To find the thickness of a film with (110) faces at which GaP (zinc blende) had a mean nearest-neighbour distance of 2.346 Å, within 0.001 Å, a series of SevenNet-0 calculations was run in SevenNet 0.13.0. Runs could be performed only at 5.8, 9.6, 13.5 and 17.3 Å.

The search began at 9.6 Å, which gave 2.354 Å. The value was too high. Since one run alone did not show which way to go, a second run followed at 5.8 Å, giving 2.346 Å. That value was close enough to 2.346 Å, and no further runs were made. In total the search took two runs.